# Screening crystals of space group P-6m2 that contain sulfur by volume per atom

This section searches 10 crystals of space group P-6m2 that contain sulfur for a volume per atom of 20.155 Å³ within 0.200 Å³. Each candidate is calculated in turn with PBE+D3(BJ) in GPAW. The mean atomic mass of each candidate is already known and appears in the following table.

```
candidate,mean atomic mass (u)
ZrSeS,67.4
TiSeS,53.0
VSnSe2S2,65.3
NbSbS4,57.2
Ti3ReS8,48.9
NbWTe2S2,99.3
TiWSe2S2,75.6
HfSeS,96.5
VBiS4,64.7
Ti2NbMoS8,45.1
```

For crystals of space group P-6m2 that contain sulfur, earlier results link a higher mean atomic mass to a mostly larger volume per atom, and the search relies on this link.

The first candidate is TiSeS, and its volume per atom comes out as 19.565 Å³.

The value falls short of the target, so we move to NbSbS4, whose mean atomic mass of 57.2 u is higher. It gives 20.098 Å³.

The result matches the target within the tolerance, which identifies this crystal as the one sought.